### Candidates from crystals that contain gallium for a required longitudinal speed of sound

Aim: among 12 crystals that contain gallium, find one with a longitudinal speed of sound of 3.693 km/s (tolerance 0.090 km/s). Each candidate is calculated in turn with PET-MAD-S 1.6, using UPET. The mean atomic mass of each candidate is already known:

```json
[
  {"candidate": "GaInTl2Se4", "structure": "I-42m", "mean atomic mass (u)": 113.65},
  {"candidate": "Ga2InAs3", "structure": "I-4m2", "mean atomic mass (u)": 79.84},
  {"candidate": "Al2GaSb2As", "structure": "I-4m2", "mean atomic mass (u)": 73.69},
  {"candidate": "GaB4N5", "structure": "R3m", "mean atomic mass (u)": 18.30},
  {"candidate": "GaIn2Sb3", "structure": "P3m1", "mean atomic mass (u)": 110.77},
  {"candidate": "GaAs", "structure": "zinc blende", "mean atomic mass (u)": 72.32},
  {"candidate": "AlGa2Sb3", "structure": "P3m1", "mean atomic mass (u)": 88.62},
  {"candidate": "BaAlGa", "structure": "P-6m2", "mean atomic mass (u)": 78.01},
  {"candidate": "Ga6Sb3AsP2", "structure": "P3m1", "mean atomic mass (u)": 76.71},
  {"candidate": "Ga4As3P", "structure": "P-43m", "mean atomic mass (u)": 66.83},
  {"candidate": "AlGa2As2N", "structure": "P3m1", "mean atomic mass (u)": 55.05},
  {"candidate": "Al2GaAu3Te6", "structure": "Cm", "mean atomic mass (u)": 123.35}
]
```

Earlier results for crystals that contain gallium show that those with a higher mean atomic mass mostly have a lower longitudinal speed of sound. Used this to choose the next candidate.

The first crystal calculated is Ga6Sb3AsP2, giving 4.604 km/s.

The value is too high, so the next pick has a higher mean atomic mass. AlGa2Sb3, with 88.62 u, gives 4.130 km/s.

A straight line through the last two results puts the target at a mean atomic mass of about 99.60 u. Nearest of those left is GaIn2Sb3, at 110.77 u, and it gives 3.667 km/s.

This is the crystal sought (target 3.693 km/s). Search stopped after three runs.